The question is which share of Zn replaced by Cu brings the lattice parameter a of Zn4Te3S (P-43m) to 5.9790 Å within 0.0040 Å. It is answered by runs with PBE in VASP. Runs are possible only at 0, 6.25, 12.5 and 25 %.

At 25 %, the first calculation gives 5.9273 Å. The first run used an end setting. Its result is too low. So the remaining candidates all lie on one side. The run at 6.25 % comes next. It yields 5.9813 Å. The result is close enough to the target. No further runs are needed. An exact value of 5.9790 Å would lie at about 7.05 %, by interpolation between the runs.